## Controlling the electron affinity of ZnCdTe2 (P3m1) with the thickness of a film with (11-20) faces

The task is to find the thickness of a film with (11-20) faces that gives ZnCdTe2 (P3m1) an electron affinity of 3.57 eV within 0.01 eV. Each run is a PBEsol calculation in the unnamed code. Calculations can only be done at 6.6, 8.8, 11 and 13.3 Å.

A first calculation at 13.3 Å returns 3.75 eV. The opening run was at the limit of the settings and gave too high a value. All other settings are therefore on the same side, and 11 Å came next. It returned 3.66 eV. That moved toward the target without reaching it, so the next run is at 6.6 Å. It gives 3.55 eV. With the target between the values at 6.6 Å and 11 Å, the next setting is 8.8 Å. The result there is 3.57 eV. The value is acceptably close to 3.57 eV, so no further runs are needed.